**Screening of crystals of 5 elements for a given band gap**

Among 12 crystals of 5 elements, a crystal with a band gap of 3.80 eV, within 0.20 eV, is sought. Candidates are calculated one after another with PBEsol, using Quantum ESPRESSO 7.5. Values of the formation energy from earlier calculations are available for all candidates and are collected below.

\begin{tabular}{lrr}
\hline
candidate & structure & formation energy (eV/atom) \\
\hline
Al3Ga2InP2N4 & Cm & -0.51 \\
Ba4ZrTi2SnO12 & Pmm2 & -3.04 \\
Al2Ga2InAs3P2 & Pm & -0.35 \\
HfCdCuSnO6 & R3 & -1.81 \\
BaLi2MgP2O8 & P-3m1 & -2.63 \\
Ti4NbRuC3N3 & Pm & -1.02 \\
Cd2Pb2TeSeS2 & Amm2 & -0.38 \\
ZnCdCu4Sn2S8 & C2 & -0.46 \\
La2Y2ScAl3O12 & P-4 & -3.42 \\
La2B4BrClO8 & P1 & -2.76 \\
Sr2Fe2S2OF2 & I4/mmm & -2.09 \\
Ga12BiSb2As3P6 & P1 & -0.24 \\
\hline
\end{tabular}

The choice of the next candidate is guided by earlier results for crystals of 5 elements, in which a higher formation energy is mostly accompanied by a smaller band gap.

Beginning with Ga12BiSb2As3P6, the calculation yields a band gap of 0.00 eV. To bring the result up, a candidate with a lower formation energy is needed. The next calculation is for BaLi2MgP2O8, with a formation energy of -2.63 eV/atom, and gives 4.95 eV. The straight line defined by the two most recent results reaches the target at a formation energy near -2.07 eV/atom. Accordingly, Sr2Fe2S2OF2 is calculated next, its formation energy of -2.09 eV/atom being the closest among those left. The result is 0.00 eV. The search is concluded without a match. On the basis of the results so far and the rule guiding the search, the desired crystal should have a formation energy between -2.63 eV/atom and -2.09 eV/atom, yet none of the untried candidates falls within that interval. The closest result was that of BaLi2MgP2O8, at 4.95 eV.